For Ga2O3 (R-3c), the share of Ga replaced by Al is sought at which the mean nearest-neighbour distance equals 1.913 Å, with a tolerance of 0.005 Å. The values are obtained from calculations with PBE in the unnamed code. Calculations can be performed only at the following settings: 0, 25, 50, 75 and 100 %.

An initial calculation at 100 % yields 1.874 Å. A result below the target at the outermost setting leaves only one direction open for the search. The calculation proceeds to 75 %, which gives 1.887 Å.

According to a linear estimate from the last two runs, the target lies at about 25 %. The calculation is carried out at 25 %, the nearest available setting, and produces 1.925 Å. A straight line through the last two runs reaches the target at about 41 %. The nearest available setting is 50 %, which gives 1.900 Å. No available setting reproduces the target of 1.913 Å within the tolerance. It lies between the results for the neighbouring settings 25 % and 50 %, of which 25 % comes closer, giving 1.925 Å. A straight line through the two results reaches the target at approximately 37 %.

The complete set of runs is given in the table below, in chronological order.

| share replaced (%) | mean nearest-neighbour distance (Å) |
|---|---|
| 100 | 1.874 |
| 75 | 1.887 |
| 25 | 1.925 |
| 50 | 1.900 |